Which of these 11 crystals of space group P6_3mc has a density of 11.334 g/cm³, to within 0.300 g/cm³? To find out, we calculate the density for one candidate at a time, using PBEsol in VASP 6.6.1.

The following table gives the mean atomic mass of each candidate. These values are known before the search begins.

| candidate | mean atomic mass (u) |
|---|---|
| AuCSN | 63.76 |
| MoC | 53.98 |
| CuCSN | 30.41 |
| MnFe4W | 77.03 |
| PbS | 119.63 |
| AgCSN | 41.49 |
| SiPbC2 | 64.83 |
| YInCO | 57.93 |
| DyAuSn | 159.39 |
| AlGa2Sb3 | 88.62 |
| SiGe6O8 | 39.46 |

Among crystals of space group P6_3mc, a higher mean atomic mass mostly goes together with a higher density, as earlier results show. This gives us a useful hint for choosing the next candidate.

1. We begin the search with AlGa2Sb3. The result is 5.106 g/cm³.
2. Since the value is too low, a crystal with a higher mean atomic mass is chosen next. This is DyAuSn, with 159.39 u, and it gives 11.531 g/cm³.

This falls within the tolerance, so the search is complete after two runs, and this crystal is our answer.